Problem: at which strain along [1-100] under uniaxial stress does the volume per atom of SrGa2 (P6/mmm) reach 25.57 Å³, to within 0.02 Å³? We answer this with PBEsol calculations in GPAW 26.7.0. Keep in mind that calculations are available only at -0.8, 0, +0.8 and +1.6 %, so the answer has to be one of these settings.

We start at -0.8 % and obtain 25.20 Å³. So far the result is too low. Recall that stretching a crystal usually gives it more volume. Following that, we try 0 % next and obtain 25.32 Å³. The linear estimate through the last two runs is about +1.67 %. At +1.6 %, the nearest setting available, the result is 25.56 Å³. That is within the tolerance, which ends the search after three runs.